Calculations with r2SCAN in the unnamed plane-wave code search 11 crystals that contain yttrium for a band gap of 3.66 eV, within 0.10 eV. One candidate is calculated at a time.

The table lists the candidates with their formation energy. The values come from earlier calculations.

| candidate | formation energy (eV/atom) |
|---|---|
| LuYO3 (Cm) | −3.8053 |
| YSc7In4N12 (I4mm) | −1.3689 |
| Y3MgN (Pm-3m) | −0.8498 |
| YTiTa2O8 (C2) | −3.2781 |
| YGa2N3 (Cmcm) | −0.6332 |
| LuYAl4C4 (P4/m) | 0.0678 |
| YAlN2 (P3m1) | −1.4327 |
| YTaO4 (P2_1) | −3.4814 |
| Y3Zn2Pd (P4/mmm) | −0.5799 |
| Ba2YNbO6 (P4/mmm) | −3.2651 |
| RbYTe2 (P6_3/mmc) | −1.6736 |

Earlier results for crystals that contain yttrium show that those with a higher formation energy mostly have a smaller band gap. This trend guided the choice of candidates.

Y3Zn2Pd is calculated first. Its band gap comes out as 0.00 eV.

The result is below the target. So the next candidate has a lower formation energy: LuYO3, at −3.8053 eV/atom. It gives 4.36 eV.

The last two results define a straight line. It reaches the target near a formation energy of −3.2875 eV/atom. YTiTa2O8, with −3.2781 eV/atom, is closest. It yields 0.70 eV.

A straight line through the two latest results points to a formation energy near −3.7045 eV/atom. YTaO4 has a formation energy of −3.4814 eV/atom, the closest among those left. The result is 3.62 eV.

This crystal is therefore the one sought.